This section looks for a crystal among 11 tin-doped crystals whose change in volume per atom is -0.77 %, within 0.08 %. Candidates are calculated one after another with PBE+D3(BJ) in VASP.

Earlier calculations give the distance to the site's neighbours for every candidate, as listed here.

| candidate | crystal structure | defect | mean distance to neighbours (Å) |
|---|---|---|---|
| BiI | C2/m | Sn-doped, cell of 24 atoms | 3.1313 |
| Bi5SbSe6 | P3m1 | Sn-doped, cell of 36 atoms | 2.9871 |
| HfPt2Te3Se3 | P3m1 | Sn-doped, cell of 36 atoms | 2.9542 |
| Al4Te2SeS | P3m1 | Sn-doped, cell of 32 atoms | 2.6872 |
| MoSeS | C2/m | Sn-doped, cell of 24 atoms | 2.6003 |
| Al2SeS | P-6m2 | Sn-doped, cell of 32 atoms | 2.5817 |
| Bi3SbTe4Se2 | R3m | Sn-doped, cell of 30 atoms | 3.0872 |
| AlBPN | P-6m2 | Sn-doped, cell of 36 atoms | 1.9955 |
| GaTe | P6_3/mmc | Sn-doped, cell of 32 atoms | 2.8170 |
| Bi2Sb2Te3Se3 | R3m | Sn-doped, cell of 30 atoms | 2.9331 |
| Sb2Te2S | P1 | Sn-doped, cell of 30 atoms | 2.6805 |

The choice of candidates follows a pattern seen in earlier results for tin-doped crystals: a larger distance to the site's neighbours mostly comes with a smaller change in volume per atom.

First in line is Sn-doped Al2SeS, with a change in volume per atom of 0.51 %.

Too high. The search turns to Sn-doped GaTe, whose distance to the site's neighbours of 2.8170 Å is larger, and finds 0.93 %.

This does not fit the rule of thumb: the result for Sn-doped GaTe is further from the target, showing that distance to the site's neighbours alone does not settle it. The search continues. With the result too high, Sn-doped BiI follows, having a larger distance to the site's neighbours of 3.1313 Å. It gives -1.08 %.

By a linear estimate from the last two results, the target corresponds to a distance to the site's neighbours of about 3.0828 Å. Among those left, Sn-doped Bi3SbTe4Se2 is nearest with 3.0872 Å. It gives -0.74 %.

This is the crystal that was looked for, so the search ends here.